# Identifying a crystal with a prescribed maximum lasting d-shell moment among crystals of space group I4/mmm

We searched among 13 crystals of space group I4/mmm for one with a maximum lasting d-shell moment of 1.3 μB, within 0.1 μB, calculating the maximum lasting d-shell moment with PBEsol+DMFT in w2dynamics 1.1.5 on the bands of Quantum ESPRESSO 7.5 for one candidate at a time. The crystal structures used in these calculations had been relaxed beforehand with PBEsol. The calculations assume a paramagnet at 600 K.

Values of the maximum instantaneous d-shell moment for all candidates are available from earlier calculations and are listed below.

| candidate | max. instantaneous moment of a d shell (μB) |
|---|---|
| Sc2CuO4 | 0.8 |
| Mn3N2 | 3.9 |
| Co2Ni | 1.6 |
| Fe2CoPt | 2.5 |
| Ba2NiCu2Se2O2 | 1.5 |
| BaMn2Al2 | 3.5 |
| AlFe7 | 2.5 |
| Fe2CoNi | 2.4 |
| Co4Pt5 | 1.8 |
| Al3Fe2 | 1.6 |
| Fe2CoPd | 2.6 |
| Nd2CuO4 | 0.8 |
| Co8Pt | 1.6 |

Since earlier results for crystals of space group I4/mmm show that a larger maximum lasting d-shell moment is mostly found where the maximum instantaneous d-shell moment is larger, the search was directed accordingly.

The initial calculation, for Fe2CoNi, gives 1.9 μB.

As the value lies above the target, the search continued with Co4Pt5, which has a smaller maximum instantaneous d-shell moment of 1.8 μB and gives 1.2 μB.

The crystal thus meets the target of 1.3 μB within the tolerance and is the one the search was aimed at.